Which biaxial strain in the (100) plane gives LaVO4 (I4_1/amd) a band gap of 3.309 eV, within 0.007 eV? This is determined with r2SCAN in VASP. Runs are possible only at the following settings: 0, +1, +2 and +3 %.

At 0 % the result is 3.414 eV.

Because the first run, at the end of the range, already came out too high, the search moves to the remaining side and continues with +2 %: 3.310 eV.

The result is within the tolerance, and the search stops.